Picking one of the crystals of space group P3m1 by its band gap

Using PBE in SIESTA 5.4.2, the band gap of 11 crystals of space group P3m1 is calculated one at a time until one comes to 0.9 eV, within 0.1 eV. The relaxation of the structures was done separately, with PBEsol, before these calculations. Here are the candidates with their mean atomic masses, which are known in advance:

| candidate | mean atomic mass (u) |
|---|---|
| HfMoCN | 75.11 |
| AgHgBrCl | 105.95 |
| TiWN2 | 64.93 |
| Y3GaN4 | 49.06 |
| Zn3BeO4 | 33.64 |
| AlGaInAs3 | 72.72 |
| Si2GeSnO8 | 31.29 |
| ZrTi2Nb3N6 | 45.81 |
| Co4NiRh | 66.22 |
| YScGa2N4 | 41.17 |
| YAl4BN6 | 24.31 |

What helps here is that, for crystals of space group P3m1, earlier results show a higher mean atomic mass mostly going with a smaller band gap. I picked candidates on that basis.

The first calculation, for YScGa2N4, gave 2.0 eV. Too high, so the search moved to a higher mean atomic mass. The next candidate, TiWN2 with 64.93 u, gave 0.0 eV. The linear estimate from the last two results is a mean atomic mass of about 54.24 u. The remaining candidate nearest to that is Y3GaN4, at 49.06 u, and it gave 0.9 eV. Since that is close enough to 0.9 eV, this crystal is the one the search was meant to find, and the search ends after three runs.